## Thickness of a film with (110) faces needed for a given ionisation energy of BaTe (rock salt)

The question is at which thickness of a film with (110) faces the ionisation energy of BaTe (rock salt) reaches 4.419 eV, within 0.002 eV. Calculations with HSE06 in VASP answer it. The input structures had been relaxed with PBEsol. Runs are available only at 4.9, 9.8, 14.7 and 19.7 Å.

At 19.7 Å, the first run gives 4.414 eV. The starting setting was the most extreme one available. Its value fell short of the target. Settings on the far side do not exist, so the search moved the other way. With 9.8 Å, the value is 4.490 eV. The runs at 9.8 Å and 19.7 Å lie on either side of the target. The next setting, 14.7 Å, lies between them. The result is 4.420 eV. The target of 4.419 eV is reached within the tolerance. The search ends here after three runs.